A maximum atomic spin moment of 3.90 μB, within 0.10 μB, is sought among 12 crystals of four elements. Candidates are calculated one after another with RPBE in Quantum ESPRESSO. All structures were first relaxed with PBE. The values were then calculated on these structures. The density of states near the Fermi level of every candidate is known from earlier calculations. It is listed in the following table.

\begin{tabular}{lr}
\hline
candidate & DOS within 0.2 eV of the Fermi level (states/eV per atom) \\
\hline
MnFe3CoPd3 (Pmm2) & 0.86 \\
FeRuBi2O6 (Cm) & 0.49 \\
TiCrMoN3 (P3m1) & 0.46 \\
SrCaIrO4 (I4mm) & 0.50 \\
Ba2NbRuO6 (P4/mmm) & 0.25 \\
TiNbPb2O6 (P4/mmm) & 0.25 \\
ZrTiCrN3 (P3m1) & 0.40 \\
Zr2VRu3Si3 (Amm2) & 0.62 \\
MnCoPd3Pt3 (Pmm2) & 1.08 \\
LaFeSO2 (P4/mmm) & 0.54 \\
NaRu2BiO6 (R3) & 0.43 \\
LaVSO2 (P4/mmm) & 0.54 \\
\hline
\end{tabular}

Earlier results for crystals of four elements suggest a rule. A higher density of states near the Fermi level mostly comes with a larger maximum atomic spin moment. Candidates were chosen with this in mind.

The first calculation, for TiCrMoN3, gives 2.07 μB. This lies below the target. A higher density of states near the Fermi level is needed. MnFe3CoPd3 has 0.86 states/eV per atom and gives 3.71 μB. The value is too low. The search moves to a higher density of states near the Fermi level. MnCoPd3Pt3, with 1.08 states/eV per atom, gives 3.94 μB. The crystal meets the condition. The search took three runs.